This section seeks, among 9 crystals of two elements, a crystal whose minimum direct gap equals 1.0 eV to within 0.1 eV, with each candidate calculated in turn using LDA as implemented in VASP. The geometries were not relaxed anew here, but taken from an earlier relaxation with PBEsol. For all candidates the mean atomic mass is known in advance, as the following table shows.

| candidate | structure | mean atomic mass (u) |
|---|---|---|
| Si3Ge5 | P3m1 | 56 |
| ZrSe2 | Pca2_1 | 83 |
| Bi2O3 | P31c | 93 |
| GeO2 | C2 | 35 |
| Al2O3 | P3_121 | 20 |
| SiGe | C2/m | 50 |
| Si2Ge | C2/m | 43 |
| SnO2 | P2_1/c | 50 |
| SnO2 | Pa-3 | 50 |

Among crystals of two elements, a higher mean atomic mass has mostly gone together with a smaller minimum direct gap in earlier results, which provides a guide for the search. Starting with GeO2, the calculation gives a minimum direct gap of 3.5 eV. Since this is too high, a crystal with a higher mean atomic mass is taken next: ZrSe2, with a mean atomic mass of 83 u, which gives 0.7 eV. The result is too low, so a candidate with a lower mean atomic mass is needed, and Si3Ge5, at 56 u, gives 0.2 eV. Against the rule of thumb, Si3Ge5 takes the value further from the target, so the mean atomic mass evidently does not decide the outcome on its own. The search goes on from here. With the value too low, the next choice is Si2Ge, which has a lower mean atomic mass of 43 u and gives 1.0 eV. The search therefore ends with this crystal, which matches the target of 1.0 eV after four runs.